## Determination of the thickness of a film with (10-10) faces that gives Hf (hcp) the required density of states near the Fermi level

Calculations with r2SCAN in VASP 6.6.1 are carried out at several settings of thickness of a film with (10-10) faces in order to determine where the density of states near the Fermi level of Hf (hcp) reaches 1.15 states/eV per atom, within 0.02 states/eV per atom. The geometries were taken from an earlier relaxation carried out with PBE. Calculations are available only at the following settings: 8.3, 11.1, 13.9 and 16.6 Å.

Starting at 16.6 Å, the value obtained is 1.02 states/eV per atom.

At the extreme setting used first, the computed value is too low. The remaining settings lie on a single side, and 13.9 Å is taken next. It gives 1.14 states/eV per atom.

This value agrees with the target of 1.15 states/eV per atom within the tolerance, so no further run is required.